This search looks for the thickness of a film with (11-20) faces that brings the electron affinity of B2PN (P3m1) to 3.369 eV (tolerance 0.010 eV). Calculations use HSE06@PBE in GPAW. The crystal structures were relaxed beforehand with PBEsol. The available settings are limited to 4.3, 5.8, 7.2 and 8.6 Å, and the answer must be sought among these.

At 7.2 Å the first run comes out at 3.399 eV. Above target. A second run at 4.3 Å should show the direction. It gives 4.883 eV.

The last step went the wrong way, so next is 8.6 Å, on the other side. It gives 3.375 eV. That is within the tolerance, so the search stops here after three runs.